Target: a change in volume per atom of −1.1 % within 0.1 %. Candidates: 9 aluminium-doped crystals that contain oxygen. Calculations: PBEsol, the unnamed code, one at a time. Earlier calculations give the following values of distance to the site's neighbours for the candidates.

| candidate | crystal structure | defect | mean distance to neighbours (Å) |
|---|---|---|---|
| Y2ZnNiO6 | R-3 | Al-doped, cell of 40 atoms | 1.910 |
| Th2SiGeO8 | I-4m2 | Al-doped, cell of 48 atoms | 1.769 |
| MgZn5O6 | Cm | Al-doped, cell of 36 atoms | 1.801 |
| MnSi2O5 | C2/c | Al-doped, cell of 32 atoms | 1.745 |
| MgCo3O4 | P2/m | Al-doped, cell of 32 atoms | 1.926 |
| MgZnGeSnO6 | R3 | Al-doped, cell of 40 atoms | 1.882 |
| SiGe3O8 | C2 | Al-doped, cell of 24 atoms | 1.752 |
| Ga3InCu4O8 | P2/m | Al-doped, cell of 32 atoms | 1.957 |
| InAgO2 | R-3m | Al-doped, cell of 28 atoms | 1.952 |

Among aluminium-doped crystals that contain oxygen, a larger distance to the site's neighbours has mostly gone with a smaller change in volume per atom in earlier results. The choice of candidate follows this trend.

First candidate: Al-doped MnSi2O5, with a change in volume per atom of 2.1 %. Too high. Next candidate, larger in distance to the site's neighbours: Al-doped MgZnGeSnO6 (1.882 Å), with −0.3 %. A straight line through the last two results puts the target at a distance to the site's neighbours of about 1.928 Å. Nearest among those left: Al-doped MgCo3O4 (1.926 Å), which gives 0.3 %. Against the rule of thumb, Al-doped MgCo3O4 moved the result away from the target. Distance to the site's neighbours alone does not decide, and the search goes on. Since the last result is too high, the next candidate has a larger distance to the site's neighbours: Al-doped Ga3InCu4O8, at 1.957 Å, giving −1.0 %. The result matches the target −1.1 %, so this is the crystal looked for. The search stops after four runs.